Of 17 crystals that contain phosphorus, which reaches a density of 5.1 g/cm³, within 0.2 g/cm³? Calculations with BEEF-vdW in VASP answer this, one candidate at a time. For all candidates the mean atomic mass is known and listed below.

| candidate | mean atomic mass (u) |
|---|---|
| MgCdSi2P4 (I-4) | 39.60 |
| GaP (wurtzite) | 50.35 |
| AlIn4P5 (R3m) | 64.11 |
| WP2 (C2/m) | 81.93 |
| NaBeP (P6_3/mmc) | 20.99 |
| MgCdSn2P4 (I-4) | 62.25 |
| MgCdGe2P4 (I-4) | 50.73 |
| Ga8Sb7P (P3m1) | 90.07 |
| MoP2 (C2/m) | 52.63 |
| Al3InP4 (Amm2) | 39.96 |
| MgCdPb2P4 (I-4) | 84.38 |
| MoP (NiAs type) | 63.46 |
| GaBAsP (R3m) | 46.61 |
| CdGeP2 (I-42d) | 61.75 |
| GaIn3P4 (Pm-3m) | 67.26 |
| InP (zinc blende) | 72.90 |
| CdSiP2 (I-42d) | 50.61 |

The choice is guided by earlier results for crystals that contain phosphorus: a higher mean atomic mass usually comes with a higher density. First candidate: Al3InP4. Its density comes out as 3.0 g/cm³. The value lies below the target, so MgCdSn2P4 is chosen for its higher mean atomic mass, 62.25 u. It yields 4.0 g/cm³. Following a linear estimate, the target should lie at a mean atomic mass of about 86.77 u. No remaining crystal is closer to this than MgCdPb2P4, at 84.38 u. Its result is 5.0 g/cm³. Result for MgCdPb2P4: 5.0 g/cm³. This meets the target of 5.1 g/cm³.